# Search for the biaxial strain in the (100) plane that gives MgGeP2 (I-42d) the wanted density

The aim is to find the biaxial strain in the (100) plane at which MgGeP2 (I-42d) has a density of 3.061 g/cm³ (within 0.006 g/cm³), using r2SCAN+D3(BJ)-ATM calculations carried out with the unnamed plane-wave code. Runs are restricted to -2, -1, 0, +1 and +2 %.

Starting at +2 %, the calculation yields 2.968 g/cm³.

Given that stretching a crystal usually lowers its density, and that the value so far is too low, the next setting is +1 %. It gives 2.996 g/cm³.

Joining the last two runs by a straight line gives an estimate of about -1.3 %, and the closest setting that can be used, -1 %, gives 3.057 g/cm³.

Thus -1 % is the setting sought, with 3.057 g/cm³, reached in three runs.